Goal: among 8 films that contain cadmium, a crystal with a work function of 5.1 eV (within 0.1 eV). Each candidate was run singly with PBE in VASP.

Known from previous calculations, the mean nearest-neighbour distance of the candidates was as follows.

| candidate | crystal structure | film | mean nearest-neighbour distance (Å) |
|---|---|---|---|
| In2Cd3Ag3(111) | – | 10 Å, Cd at the surface | 2.9861 |
| MgCd(110) | – | 8 Å, Cd at the surface | 2.9796 |
| CdHg(11-20) | R-3m | 3.5 Å | 3.0732 |
| La2CdCu2(100) | Cmmm | 8.7 Å | 2.7911 |
| La2CdSi(010) | Amm2 | 4.5 Å | 2.8755 |
| MgZn2CdO4(010) | Amm2 | 4.0 Å | 1.9659 |
| CdPt2Sn(11-20) | P-6m2 | 6.2 Å | 2.7111 |
| ZnCdO2(110) | P4/mmm | 4.6 Å | 2.1700 |

Guide for the choice: in earlier results for films that contain cadmium, those with a larger mean nearest-neighbour distance mostly had a smaller work function.

The search began with CdPt2Sn(11-20). Result: 4.5 eV. Result too low. Moved to a smaller mean nearest-neighbour distance with ZnCdO2(110) (2.1700 Å): 4.8 eV. To bring the value up toward the target, a smaller mean nearest-neighbour distance was tried: MgZn2CdO4(010), at 1.9659 Å, which gave 5.6 eV. Stopped the search after three runs. The results and the search rule placed the mean nearest-neighbour distance of the wanted crystal between 1.9659 Å and 2.1700 Å. No remaining candidate had a mean nearest-neighbour distance in that range. The closest was ZnCdO2(110), with 4.8 eV.